## Finding a wanted effective hole mass within crystals that contain silicon

This search looked for an effective hole mass of 2.429 mₑ, within 0.060 mₑ, among 12 crystals that contain silicon. The effective hole mass was computed candidate by candidate with PBE in CP2K. Before these calculations, the structures were relaxed with LDA.

Each candidate's band gap, as obtained in earlier calculations, is given in the following table.

\begin{tabular}{lr}
\hline
candidate & band gap (eV) \\
\hline
Os4Si3Ge (R3) & 0.494 \\
HfSi4GeN8 (R3m) & 1.584 \\
Zr3Si5C8 (P-4) & 0.351 \\
HfSiGeSnO8 (I-4m2) & 2.552 \\
SiGeSn2O8 (Cmm2) & 1.710 \\
TiSi3O8 (R3m) & 4.314 \\
HfSi2GeN4O2 (P1) & 3.661 \\
Si2N2O (Cmc2\_1) & 5.163 \\
Si5SnC6 (P3m1) & 0.736 \\
SnSiO4 (I4\_1md) & 2.511 \\
Hf3TiSi2C6 (P31m) & 0.624 \\
HfTiSiGeO8 (I-4m2) & 2.960 \\
\hline
\end{tabular}

Earlier results for crystals that contain silicon showed that those with a larger band gap mostly had a larger effective hole mass. This trend guided the choice of candidates.

First, HfSi4GeN8 was calculated. Its effective hole mass came out as 0.683 mₑ.

Too low. A larger band gap was sought, and Si2N2O, at 5.163 eV, gave 2.388 mₑ.

This was the crystal sought, and the search for 2.429 mₑ ended after two runs.